The aim is to find, among 11 crystals that contain hafnium, one whose formation energy is -3.2320 eV/atom to within 0.1000 eV/atom. Each candidate is calculated in turn with r2SCAN, using the unnamed code. Below is the mean atomic mass for all candidates, known before the search starts.

```
candidate,structure,mean atomic mass (u)
HfNb2N3,C2/m,68
ZrHfSiB,P4/mmm,77
Ba4Zr2HfPbO12,I4/mmm,65
HfWC,P3m1,125
HfTiSbP,P-6m2,95
Zr2HfN3,Immm,67
HfTi2RuN4,P4mm,54
Zr2HfSnTe2O6,Fmm2,69
ZrHfSiC,P4/mmm,77
Hf2GaC,P6_3/mmc,110
HfSiO4,P-6m2,45
```

To pick the next candidate, it helps that in earlier results for crystals that contain hafnium, those with a higher mean atomic mass mostly had a higher formation energy.

First up is ZrHfSiB, with a formation energy of -0.4341 eV/atom. The result is too high, so the next mean atomic mass should be lower. HfSiO4 has 45 u. It gives -3.2240 eV/atom. That fits the target of -3.2320 eV/atom, so this crystal is the answer.